# Selection of a crystal of prescribed band gap from crystals that contain indium

Sequential r2SCAN+rVV10 calculations in VASP are used to identify, among 12 crystals that contain indium, a crystal with a band gap of 1.538 eV within 0.070 eV. The calculations used structures relaxed at the PBEsol level. The mean atomic mass of each candidate is known beforehand and listed below.

```
candidate	structure	mean atomic mass (u)
LaIn2Pd	Cmmm	118.74
InTlAsBr	Fmmm	118.51
YGaIn2N4	I4/mmm	55.54
In2IBr	Amm2	109.11
AlInAsP	P3m1	61.92
KInSe2	I-42d	77.97
Al2InN3	P3m1	35.13
In2SiGeO7	Cm	40.21
GaInAsN	P3m1	68.37
AlIn3N4	P3m1	53.43
Al2GaInSb4	Pm	90.69
CaIn	I4/mmm	77.45
```

For crystals that contain indium, a smaller band gap is mostly found together with a higher mean atomic mass, according to earlier results. Candidates are chosen accordingly.

For GaInAsN, the first candidate, the calculated band gap is 0.000 eV. The value falls short of the target. Al2InN3, whose mean atomic mass is lower at 35.13 u, is calculated next. It gives 1.581 eV. As this result lies within tolerance of the target value, this crystal is the one sought.